The question in this section is which of 12 crystals that contain iron has a density of states near the Fermi level of 0.6 states/eV per atom, to within 0.1 states/eV per atom. The density of states near the Fermi level was calculated one candidate at a time with LDA in the unnamed code.

The table below lists the mean nearest-neighbour distance of each candidate, taken from earlier calculations.

```
candidate          mean nearest-neighbour distance (Å)
AlFe3 (Fm-3m)                                   2.4147
MnFe (CsCl type)                                2.3741
Fe5Co4Pd (P4/mmm)                               2.4099
FeN (zinc blende)                               1.7928
FeCoNi2B4 (Pm)                                  1.9308
Fe3NiPtRu (P3m1)                                2.3797
Fe2SeS (P-6m2)                                  2.2870
FeP (zinc blende)                               2.1081
Al3Fe5 (Cmmm)                                   2.3929
Fe3CoB2 (Fmm2)                                  2.0842
La2MnFeO6 (Fm-3m)                               2.0409
FeCoPt2B4 (Pm)                                  1.9447
```

Previous results indicate that, for crystals that contain iron, those with a larger mean nearest-neighbour distance tend to have a higher density of states near the Fermi level as well. I used this to select the candidates.

1. The first candidate is Fe5Co4Pd, and its density of states near the Fermi level comes out as 0.8 states/eV per atom.
2. The value is above the target, so the next candidate has a smaller mean nearest-neighbour distance. This is Fe2SeS (2.2870 Å), which gives 0.9 states/eV per atom.
3. Fe2SeS gives a result further from the target, which goes against the rule of thumb and shows that the mean nearest-neighbour distance is not all that counts. The search continues below. Since the result is too high, I moved to FeP, whose mean nearest-neighbour distance is smaller at 2.1081 Å, and this gives 0.7 states/eV per atom.

This is close enough to 0.6 states/eV per atom to meet the tolerance, so this crystal is the one that was wanted.